I search 11 films that contain magnesium for a surface energy of 1.05 J/m², within 0.08 J/m². Each candidate gets its own PBEsol calculation in VASP 6.6.1.

The mean nearest-neighbour distance of each candidate is known from earlier calculations and appears in the table below.

<table>
<tr><th>candidate</th><th>crystal structure</th><th>film</th><th>mean nearest-neighbour distance (Å)</th></tr>
<tr><td>MgNi4S6(0001)</td><td>R-3</td><td>5.3 Å</td><td>2.2535</td></tr>
<tr><td>MgAl2(10-11)</td><td>P-3m1</td><td>5.1 Å</td><td>2.7422</td></tr>
<tr><td>MgZnO2(100)</td><td>Pmn2_1</td><td>6.5 Å</td><td>1.9076</td></tr>
<tr><td>MgZnCd2S4(010)</td><td>Cm</td><td>4.0 Å</td><td>2.3308</td></tr>
<tr><td>NaMgAs(001)</td><td>P4/nmm</td><td>14.2 Å</td><td>2.8245</td></tr>
<tr><td>MgWO4(001)</td><td>P2/c</td><td>7.4 Å</td><td>1.8501</td></tr>
<tr><td>Mg3ZnO4(010)</td><td>C2/m</td><td>4.5 Å</td><td>2.0290</td></tr>
<tr><td>MgO(110)</td><td>rock salt</td><td>7.4 Å</td><td>2.0383</td></tr>
<tr><td>MgZrInRu(110)</td><td>P4mm</td><td>9.3 Å</td><td>2.7308</td></tr>
<tr><td>MgAg3(100)</td><td>I4/mmm</td><td>6.1 Å</td><td>2.8424</td></tr>
<tr><td>Li2MgPb(0001)</td><td>P6_3/mmc</td><td>13.0 Å</td><td>2.8341</td></tr>
</table>

The choice follows a trend from earlier results for films that contain magnesium: a larger mean nearest-neighbour distance mostly comes with a lower surface energy.

For Li2MgPb(0001), the first candidate, the surface energy comes out at 0.34 J/m². That is too low, so I take a crystal with a smaller mean nearest-neighbour distance next: MgZnCd2S4(010), whose mean nearest-neighbour distance is 2.3308 Å. It gives 0.38 J/m². The value is too low. Next is Mg3ZnO4(010), with a smaller mean nearest-neighbour distance of 2.0290 Å, and it gives 2.23 J/m². The linear estimate from the last two results points to a mean nearest-neighbour distance of about 2.2215 Å. MgNi4S6(0001) is nearest among those left, with 2.2535 Å, and comes out at 1.04 J/m². That is within the tolerance, so this is the crystal the search was for.